Adjusting biaxial strain in the (0001) plane to set the minimum direct gap of BP (P6_3/mmc)

The aim is to find the biaxial strain in the (0001) plane at which the minimum direct gap of BP (P6_3/mmc) equals 1.28 eV to within 0.01 eV. Calculations were performed with HSE06 in VASP. The calculations used crystal structures that had been relaxed with r2SCAN+rVV10. Within this data set, the setting takes the values -1.5, -0.75, 0, +0.75 and +1.5 % only.

The initial calculation at 0 % yields 1.35 eV.

Too high. With only one run, the direction is unknown, so +0.75 % was tried next. The result is 1.36 eV.

The last step went in the wrong direction, so the next run was made on the other side, at -0.75 %. It gives 1.28 eV.

The result agrees with the target of 1.28 eV within the tolerance, so no further runs were made.